At which strain along [100] under uniaxial stress does the density of CuAg5Sn2 (Pmm2) reach 9.695 g/cm³, within 0.006 g/cm³? We answer this with calculations using r2SCAN in the unnamed code. We can only run the calculations at the following settings: -3, -1.5, 0, +1.5 and +3 %. Values in between are not available.

The calculation at 0 % comes first and gives 9.647 g/cm³.

The current result is too low. We can use what we know, namely that stretching a crystal usually lowers its density, to pick -3 % as the next setting. It gives 9.693 g/cm³. This falls within the tolerance, so the search is finished.